The task is to find, among 12 crystals of space group R-3m that contain tellurium, one with a density of 7.819 g/cm³ within 0.100 g/cm³. The density is calculated with r2SCAN in GPAW, candidate by candidate. For guidance, the table gives the mean atomic mass of every candidate, already known.

| candidate | mean atomic mass (u) |
|---|---|
| TlBiTe2 | 167 |
| ZnSnTe2 | 110 |
| HgZnTe2 | 130 |
| HgPbTe2 | 166 |
| Pb2TeS | 144 |
| In2TeS | 97 |
| Cd2TeS | 96 |
| Pb2TeSe | 155 |
| Ge2TeS | 76 |
| Zn2TeSe | 84 |
| Ga2TeS | 75 |
| ZnPbTe2 | 132 |

For crystals of space group R-3m that contain tellurium, earlier results link a higher mean atomic mass mostly to a higher density. The next candidate is chosen accordingly.

1. Run 1, ZnPbTe2: 7.650 g/cm³.
2. This is too low, so next is a crystal with a higher mean atomic mass: Pb2TeS, with 144 u. It gives 7.847 g/cm³.

This crystal is therefore the one looked for. Search complete after two runs.